This section describes how I searched 9 crystals that contain cobalt for a density of 7.94 g/cm³ (within 0.20 g/cm³), computing the density for each candidate in turn with LDA in VASP.

Each candidate's mean atomic mass is known in advance, as shown in the table below.

| candidate | mean atomic mass (u) |
|---|---|
| Co2B (I4/mcm) | 43 |
| TiCo2 (cubic Laves) | 55 |
| CoWGe (P3_112) | 105 |
| CoPb (P6/mmm) | 133 |
| CoNiC2 (P4/mmm) | 35 |
| Al2CoRu (P4/mmm) | 53 |
| TaAlCoRu (Pmmm) | 92 |
| LiCo2Si (Heusler) | 38 |
| CoNiSn4 (R-3m) | 99 |

Earlier results for crystals that contain cobalt show that those with a higher mean atomic mass mostly have a higher density. I used this to guide the choice of the next candidate.

The density of TaAlCoRu, the first candidate, is 11.43 g/cm³. Since the result exceeds the target, the next candidate has a lower mean atomic mass. I took Co2B (43 u) and obtained 8.77 g/cm³. The value is above the target. Moving to a lower mean atomic mass, I calculated CoNiC2, whose mean atomic mass is 35 u, and found 7.89 g/cm³. The search therefore ends here, with this crystal as the one sought.